## A worked example: biaxial strain in the (110) plane and the mean nearest-neighbour distance of CoSi2 (fluorite)

The task is to find the biaxial strain in the (110) plane at which CoSi2 (fluorite) has a mean nearest-neighbour distance of 2.275 Å. A result within 0.002 Å counts. We use PET-MAD-S 1.6 in UPET. The answer must come from the settings we can actually run. Those are -2.25, -1.5, -0.75 and 0 %, and only those.

First try: 0 %. This gives 2.299 Å. So far the value is too high. Since stretching a crystal usually moves its atoms apart, the search moves to -1.5 %. That run gives 2.275 Å. The result lies within the tolerance. The search is over after two runs.